Searching among crystals that contain silicon for a given minimum direct gap

Worked exercise: from a list of 13 crystals that contain silicon, identify one with a minimum direct gap of 6.412 eV, give or take 0.200 eV. The calculations use SCAN in GPAW 26.7.0 and are done one by one. Before these calculations were made, each structure was relaxed using PBEsol. The table lists the candidates together with their mean atomic masses, which are already known.

| candidate | mean atomic mass (u) |
|---|---|
| W2MoSi6 (C222) | 70 |
| ZrSiC2 (P3m1) | 36 |
| SiSn (R-3m) | 73 |
| SiO2 (P1) | 20 |
| SiGeO4 (Cmmm) | 27 |
| MgSiN2 (R3m) | 20 |
| ZrHfSi2O8 (I-4m2) | 38 |
| Si3Sn (Fmm2) | 51 |
| TiSiC2 (P3m1) | 25 |
| Si14GeSn (P-42m) | 37 |
| LuNbSi2O8 (I-4m2) | 38 |
| SiC (wurtzite) | 20 |
| Si3N4 (I-43d) | 20 |

In earlier results for crystals that contain silicon, those with a higher mean atomic mass have mostly had a smaller minimum direct gap, so we choose candidates with this in mind.

Starting with ZrHfSi2O8, the calculation gives 5.788 eV. That is too low, so we turn to a crystal with a lower mean atomic mass: ZrSiC2, whose mean atomic mass is 36 u. It gives 0.957 eV. The result for ZrSiC2 moved away from the target, against the rule of thumb, so the mean atomic mass is not all that counts. The search goes on. To bring the value up, we move to SiO2, whose mean atomic mass of 20 u is lower. Its result is 6.449 eV. With this result we have found the crystal sought, and the search ends.